## Locating a target ionisation energy among films with (11-20) faces

The search concerns 13 films with (11-20) faces, of which one with an ionisation energy of 5.038 eV (within 0.090 eV) is wanted. Each ionisation energy is calculated separately with PBEsol in GPAW 26.7.0.

Values of the band gap, obtained in earlier calculations, are given for each candidate in the following table.

| candidate | crystal structure | film | band gap (eV) |
|---|---|---|---|
| Al3B5As2N10(11-20) | – | 7 Å, As at the surface | 2.0 |
| InAlSb2(11-20) | P3m1 | 6.7 Å | 0.5 |
| MgZn2CdO4(11-20) | P3m1 | 5.0 Å | 1.6 |
| In2AsP(11-20) | P3m1 | 6.3 Å | 1.1 |
| AlBSbN(11-20) | P3m1 | 6.8 Å | 0.4 |
| AlBSbAs(11-20) | R3m | 3.8 Å | 1.3 |
| RbLaS2(11-20) | R-3m | 8.5 Å | 2.5 |
| CdZnS2(11-20) | – | 8 Å, S at the surface | 2.2 |
| SiSnC2(11-20) | R3m | 5.0 Å | 0.2 |
| Na3I2Br(11-20) | P-6m2 | 4.3 Å | 4.1 |
| KZnP(11-20) | P6_3/mmc | 8.1 Å | 1.4 |
| GaAlAs2(11-20) | R3m | 4.0 Å | 1.7 |
| SrCaO2(11-20) | P-6m2 | 5.1 Å | 0.9 |

Among films with (11-20) faces, a higher ionisation energy is mostly seen where the band gap is larger, according to earlier results. This guides the selection.

As the first candidate, CdZnS2(11-20) is calculated, and its ionisation energy comes out as 6.203 eV.

The value lies above the target. The next candidate, In2AsP(11-20), has a smaller band gap (1.1 eV) and yields 5.369 eV.

With a straight line through the last two results, the target is placed at a band gap of about 0.7 eV. Of the candidates left, InAlSb2(11-20) is nearest, at 0.5 eV, and the result is 4.992 eV.

This crystal matches the target of 5.038 eV, and the search is stopped.